## Adjusting the volume per atom of SiO2 (I4_1/amd) by strain along [001] under uniaxial stress

This section follows a search for the strain along [001] under uniaxial stress at which the volume per atom of SiO2 (I4_1/amd) equals 8.702 Å³ within 0.009 Å³, using PBEsol in VASP. It is worth keeping in mind that the runs are limited to a fixed set of settings, namely -2, -1, 0, +1 and +2 %.

The first run, at 0 %, gives 8.651 Å³. As stretching a crystal usually gives it more volume, and the present value is too low, the search moves towards +2 %. With this setting we obtain 8.741 Å³. Drawing a straight line through the last two results, we expect the target near +1.1 %. We run the closest available setting, +1 %, and obtain 8.696 Å³. The result therefore meets the target of 8.702 Å³ within the tolerance, and we end the search.